At what biaxial strain in the (010) plane does the maximum zone-centre phonon frequency without LO shift of TiNi (P2_1/m) reach 257.8 cm⁻¹, to within 1.0 cm⁻¹? We answer this with calculations using PBE in the unnamed code. We can carry out runs at -4.5, -3, -1.5 and 0 % and at no other settings.

The search opens with a run at 0 %, which gives 240.9 cm⁻¹.

An extreme setting was used first, and it produced a value below what we want. The search can only go one way from there. The next run, with -3 %, gives 257.6 cm⁻¹.

The search is finished, since this value is close enough to 257.8 cm⁻¹. It took two runs.